We now ask which of 12 crystals that contain strontium has a transverse speed of sound of 3.963 km/s, within 0.080 km/s. The transverse speed of sound is calculated with MACE-MPA-0 in MACE 0.3.16, one candidate at a time. Earlier calculations provide the mean nearest-neighbour distance of every candidate, which we collect here.

```
candidate                  mean nearest-neighbour distance (Å)
Sr3Cu2O5 (Immm)                                          2.157
BaSrAs4O12 (P2/m)                                        1.953
BaSrZrSnO6 (P4_2/mmc)                                    2.258
BaSrTiSnO6 (F-43m)                                       2.168
Sr4Bi2O (I4/mmm)                                         2.897
Sr2CuS2O (Immm)                                          2.382
BaSrZnTeO6 (F-43m)                                       2.164
Sr2HfTiO6 (P4/m)                                         2.131
SrPd4Pt (Cmmm)                                           2.785
SrO (zinc blende)                                        2.453
SrPbO3 (cubic perovskite)                                2.321
BaSrI2O (Ima2)                                           2.873
```

The choice is guided by what earlier results show for crystals that contain strontium. Within this group, a larger mean nearest-neighbour distance mostly comes with a lower transverse speed of sound. The calculation for Sr4Bi2O comes first and gives 2.105 km/s. The result is below the target. We therefore choose a candidate with a smaller mean nearest-neighbour distance, namely BaSrTiSnO6 at 2.168 Å, and obtain 3.938 km/s. This is close enough to the target, so we have found the crystal in question.